The task was to determine at which share of Se replaced by S CaSeO3 (Pnma) has a lattice parameter b of 8.435 Å to within 0.006 Å. I answered it with PBE runs in VASP 6.6.1. Calculations can be carried out at 0, 25, 50, 75 and 100 % and at no other setting.

The first run, at 100 %, gave 8.387 Å. I started at the end of the available range and got a value that was too low. That leaves only the settings on one side, and I continued with 75 %, which gave 8.434 Å. The result lies within the tolerance of the target, so no further runs are needed.